Locating the strain along [111] under uniaxial stress at which Zr3Sn (Fm-3m) attains a given mean nearest-neighbour distance

Using the unnamed code with PBEsol, we determine the strain along [111] under uniaxial stress at which the mean nearest-neighbour distance of Zr3Sn (Fm-3m) comes to 3.018 Å, allowing a tolerance of 0.001 Å. Runs are limited to 0, +1.5, +3 and +4.5 %, and no intermediate settings are available.

Starting at 0 %, we obtain 3.027 Å. At the extreme setting used first, the value was too high. Settings on one side are therefore the only ones left, and +1.5 % was tried next. It gave 3.018 Å. This lies within the tolerance, and the search is complete after two runs in total.